The goal is a mean nearest-neighbour distance of 2.2006 Å for Zr2W2C3 (R3m), within 0.0005 Å. We vary the biaxial strain in the (0001) plane and calculate with r2SCAN in the unnamed plane-wave code. Calculations are available only at -0.5, 0, +0.5 and +1 %.

We start at 0 %. This gives 2.1946 Å.

The current result is too low. It is known that stretching a crystal usually moves its atoms apart. The search therefore moves to +0.5 %, which gives 2.1978 Å.

A linear estimate from the last two runs gives about +0.94 %. We run at +1 %, the closest setting, and obtain 2.2008 Å.

It matches the target of 2.2006 Å within the tolerance. No further runs are needed.